## Which of the crystals of three elements has the wanted density

Which of 14 crystals of three elements has a density of 3.7 g/cm³, within 0.3 g/cm³? The density is calculated for one candidate at a time with PBEsol in GPAW. Below, the candidates are listed together with their mean atomic mass, which is known beforehand.

| candidate | structure | mean atomic mass (u) |
|---|---|---|
| Al4Sb3As | I-42m | 68.5 |
| TiWN2 | Pmm2 | 64.9 |
| NbW2Mo | P2/m | 139.1 |
| Hf4Ni7Ge6 | Im-3m | 91.8 |
| ZrW3Si5 | Cm | 87.0 |
| MgCd2Se3 | P3m1 | 81.0 |
| MgZrHf2 | Pmm2 | 118.1 |
| GaBSb2 | P3m1 | 81.0 |
| CsMg4P3 | P4/mmm | 40.4 |
| Sc5InN6 | P4/mmm | 35.3 |
| Y2PF3 | Cmmm | 44.3 |
| CrNiTe2 | P-3m1 | 91.5 |
| BaAlSi | P-6m2 | 64.1 |
| MgAgBi | half-Heusler | 113.7 |

Earlier results for crystals of three elements show that those with a higher mean atomic mass mostly have a higher density. This rule guides the choice of the next candidate.

We start with MgCd2Se3, which gives 4.9 g/cm³. To lower the result, we choose a lower mean atomic mass. The candidate Al4Sb3As (68.5 u) gives 4.1 g/cm³. From the last two results, a straight line points to a mean atomic mass near 62.3 u. BaAlSi is nearest among those left, with 64.1 u, and gives 3.9 g/cm³. This result is within the tolerance, so this is the crystal being sought.